The task is to identify which of 11 crystals that contain hafnium has a band gap of 2.6 eV within 0.1 eV. Candidates are calculated one after another with PBE, using VASP. All calculations were performed on structures previously relaxed with PBEsol.

Known values of the mean atomic mass are collected for every candidate in the table below.

| candidate | structure | mean atomic mass (u) |
|---|---|---|
| HfTi3Si4 | Pmmm | 54 |
| BaHfTe3 | Pnma | 140 |
| HfTiPb2O6 | P2_1/c | 74 |
| ZrHfCu | I4mm | 111 |
| Ba3Hf2TiO9 | P-3m1 | 64 |
| ZrHfSi2 | P2_1/c | 81 |
| HfSi2GeO8 | P-1 | 36 |
| BaSrZrHfO6 | P4/nmm | 59 |
| ZrHf2SiO8 | I-4m2 | 50 |
| HfMn5As4 | Cm | 75 |
| Sr2HfTiO6 | Fm-3m | 50 |

Candidates were chosen with reference to earlier results for crystals that contain hafnium, which show that a higher mean atomic mass mostly goes with a smaller band gap.

The calculation for HfTiPb2O6, chosen as the first candidate, gives 1.4 eV. As the value falls short of the target, a candidate with a lower mean atomic mass is chosen, namely ZrHf2SiO8 (50 u), which yields 4.3 eV. The straight line through the latest two results reaches the target near a mean atomic mass of 64 u. Ba3Hf2TiO9, whose mean atomic mass of 64 u is the closest of the remaining candidates, is calculated next and gives 2.6 eV. As this value lies within the tolerance of the target, the search among the crystals was concluded with this candidate.